# Screening crystals that contain aluminium for a wanted mean nearest-neighbour distance

Among 11 crystals that contain aluminium, we search for one with a mean nearest-neighbour distance of 1.598 Å within 0.040 Å, calculating each candidate separately with PET-OMat-S in UPET. The following table gives the known mean atomic mass of each candidate.

| candidate | structure | mean atomic mass (u) |
|---|---|---|
| AlPO4 | I-4 | 20.33 |
| Al2CoCu7 | Pm | 55.77 |
| Al4GaBAs6 | Cm | 53.17 |
| Al2Ga3N5 | R3m | 33.32 |
| Ce2AlFeO6 | P4/mmm | 45.91 |
| AlAg | WC type | 67.43 |
| Al2GaIn3Sb6 | P3m1 | 99.89 |
| KAlSiO4 | P6_3 | 22.59 |
| Al6As4PN | Pmm2 | 42.21 |
| Al3SbAs2 | Imm2 | 58.76 |
| Al3InAs3P | Pm | 56.44 |

Earlier results for crystals that contain aluminium show that those with a higher mean atomic mass mostly have a larger mean nearest-neighbour distance. This was used to guide the choice of the next candidate.

Starting with Al2GaIn3Sb6, the calculated mean nearest-neighbour distance is 2.749 Å. Since the value is too high, the next candidate is Al2Ga3N5, with a lower mean atomic mass of 33.32 u. Its result is 1.931 Å. Too high, so a crystal with a lower mean atomic mass is tried: AlPO4, at 20.33 u, which gives 1.573 Å. The result matches the target of 1.598 Å within the tolerance, so this crystal is the one sought.